The task is set for MgZn5O6 (Cm). At which biaxial strain in the (001) plane does its strain normal to the plane come to 0.876 %, within 0.200 %? Calculations with SevenNet-l3i5 in SevenNet are used to answer this. Only the settings -1.6, -0.8, +0.8 and +1.6 % are available for runs.

First, −1.6 % is tried. It gives 1.796 %. The present value is too high. The side to search is set by a known relation: a crystal that is stretched in a plane usually gets thinner across it. Accordingly +0.8 % is used. It yields −0.915 %. From a linear estimate, the target is expected near −0.79 %. So −0.8 % is used, as the closest setting. The result is 0.904 %. This is within the tolerance, and the search ends.